Using VASP 6.6.1 at the PBE level, we searched for the share of Pt replaced by Au giving Pt2SnBi (P-6m2) a volume per atom of 23.0 Å³, within 0.2 Å³. Calculations can only be run at the following settings: 0, 25, 50, 75 and 100 %.

At 0 % the result is 22.3 Å³.

Starting from an extreme setting gave a value below the target. That leaves only the settings on one side, and 25 % comes next, at 23.1 Å³.

That falls within the tolerance, which ends the search after two runs.

Interpolated between the runs, 21.9 % would give 23.0 Å³ exactly.